Crystals of three elements: finding a match for a target band gap

Which of these 11 crystals of three elements has a band gap of 1.0 eV, within 0.2 eV? We find out by calculating band gap for one candidate after another with HSE06 in VASP. For guidance, this is the known mean atomic mass of each candidate:

| candidate | mean atomic mass (u) |
|---|---|
| CuBSe2 (I-42d) | 58.07 |
| HfSiO4 (F-43m) | 45.10 |
| Ba2MgO3 (P-3m1) | 57.83 |
| KNbSe3 (cubic perovskite) | 73.78 |
| Sr6GeO8 (Fm-3m) | 48.42 |
| Ba4P2O (Cmce) | 89.61 |
| ZnIn2S4 (P-42m) | 60.47 |
| Hg3PbTe4 (P-43m) | 164.92 |
| MgZrO3 (R-3) | 32.71 |
| GaAlSb2 (P3m1) | 85.06 |
| ZrSnO4 (Pmmn) | 45.66 |

For crystals of three elements, a higher mean atomic mass has mostly gone with a smaller band gap in earlier results, so that's a useful guide here.

Our first calculation is for Sr6GeO8, and it gives 3.2 eV.

Since the result is above the target, we pick GaAlSb2 with its higher mean atomic mass of 85.06 u. That gives 0.9 eV.

This one meets the target of 1.0 eV within the tolerance, which makes it the crystal we were after.